The aim of this part of the work was to locate the biaxial strain in the (001) plane for which the volume per atom of CaMnF4 (I4/mcm) equals 13.57 Å³ within a tolerance of 0.05 Å³. The calculations were carried out with PBE in the unnamed plane-wave code. Since runs are possible only at -2.4, -1.2, 0, +1.2 and +2.4 %, the answer is restricted to these values.

The search started from 0 %, which gives a value of 13.42 Å³.

It is known that stretching a crystal usually gives it more volume. As the current result was too low, this pointed to +1.2 % as the next setting, and the run there gave 13.67 Å³. No available setting reached the target of 13.57 Å³ within the tolerance. Although it lies between the results for the adjacent settings 0 % and +1.2 %, both miss it, with +1.2 % coming closest at 13.67 Å³. A straight line between the two results would reach the target at about +0.7 %.